### Search over biaxial strain in the (110) plane for a target minimum direct gap of AlSb (zinc blende)

At which biaxial strain in the (110) plane does the minimum direct gap of AlSb (zinc blende) reach 0.7 eV, within 0.1 eV? Calculations with PBE in GPAW 26.7.0 answer this. Results can be obtained at -1.5, 0, +1.5 and +3 % only.

The search starts at 0 %. The result is 1.3 eV.

The value is too high. A single run gives no direction, so the next try is at -1.5 %. The result is 1.4 eV.

That moved away from the target. So the search turns to the other side, at +3 %, which gives 0.7 eV.

This lies within the tolerance. The search ends after three runs.

Below is every run from this search, earliest first.

```
strain (%),minimum direct gap (eV)
0,1.3
-1.5,1.4
3,0.7
```